The runs below seek the pressure at which YNiSb (half-Heusler) has a volume per atom of 20.89 Å³, within 0.03 Å³. All of them were carried out with PET-MAD-S 1.6 in UPET. The settings available for runs are 0, 1, 2 and 3 GPa, and each run uses exactly one of them.

The search begins at 0 GPa, where the result is 21.11 Å³. The result up to here was too high. Given that pressure lowers the volume per atom, the appropriate next setting was 2 GPa, and it gave 20.67 Å³. A linear estimate from the last two runs places the target near 1.0 GPa, so the next run is made at the nearest available setting, 1 GPa. It yields 20.88 Å³. As this lies within the tolerance of the target, the search ended at this point.